# Matching a target band gap within crystals that contain zirconium

Which of these 12 crystals that contain zirconium reaches a band gap of 4.0 eV (within 0.2 eV)? We check one candidate after another with AM05 calculations in Quantum ESPRESSO 7.5. We relaxed the structures with PBE first and then ran the calculations on them. Known mean atomic mass of the candidates:

| candidate | mean atomic mass (u) |
|---|---|
| ZrHfC2 (R-3m) | 73.43 |
| Ba3ZrSn2O9 (Cmmm) | 58.98 |
| Ba2ZrHfO6 (Fm-3m) | 64.04 |
| ZrHfTi2N4 (R3m) | 52.68 |
| Ba2ZrSnO6 (Fm-3m) | 58.06 |
| ZrHfSi2O8 (I-4m2) | 37.82 |
| ZrHfNi2Sn2 (R3m) | 104.09 |
| ZrO2 (P4_2/nmc) | 41.07 |
| Zr3Ti4NbSi8 (Pmm2) | 48.92 |
| ZrHfNbN3 (Imm2) | 67.44 |
| ZrO2 (P4_2/mnm) | 41.07 |
| ZrO2 (P2_1/c) | 41.07 |

The choice is guided by a trend seen in earlier results for crystals that contain zirconium: the ones with a higher mean atomic mass mostly have a smaller band gap.

1. First up is ZrHfNi2Sn2, with a band gap of 0.4 eV.
2. That is too low, so we pick a crystal with a lower mean atomic mass next: ZrHfNbN3, whose mean atomic mass is 67.44 u. It gives 0.0 eV.
3. ZrHfNbN3 does not follow the rule of thumb: its result moved away from the target. So the mean atomic mass is not everything, and we continue. To bring the value up, we choose a crystal with a lower mean atomic mass, namely ZrHfSi2O8 (37.82 u). The result is 4.6 eV.
4. Too high, so the next candidate should have a higher mean atomic mass. We take ZrO2 (P4_2/nmc) (41.07 u) and get 4.0 eV.

This crystal meets the target of 4.0 eV within the tolerance, and the search ends.